# Searching crystals that contain carbon for a desired density

Among 11 crystals that contain carbon, we look for one with a density of 12.7 g/cm³, within 0.3 g/cm³, calculating the density with PET-MAD-S 1.6 in UPET for one candidate at a time. The table below gives the mean atomic mass of each candidate, which is known beforehand.

```
candidate	mean atomic mass (u)
AgCSN (R3m)	41.5
ZnCd2C3N6 (C2/m)	34.2
SiSnC2 (R3m)	42.7
Ti2CN (P4/mmm)	30.4
Hf4SiC3 (P6_3/mmc)	97.3
SiC (zinc blende)	20.0
HfC (rock salt)	95.3
Al3InC3 (P-6m2)	33.1
Si3SnC4 (P3m1)	31.4
InC (P6_3/mmc)	63.4
Si6SnC3 (Cm)	32.3
```

Earlier results for crystals that contain carbon show that those with a higher mean atomic mass mostly have a higher density, and we use this to guide the choice among them.

1. First in line is Al3InC3. Its density is 4.0 g/cm³.
2. Since the value is too low, the next candidate should have a higher mean atomic mass. We chose HfC, with 95.3 u, and found 12.7 g/cm³.

The result falls within the tolerance, so this is the crystal the search was after.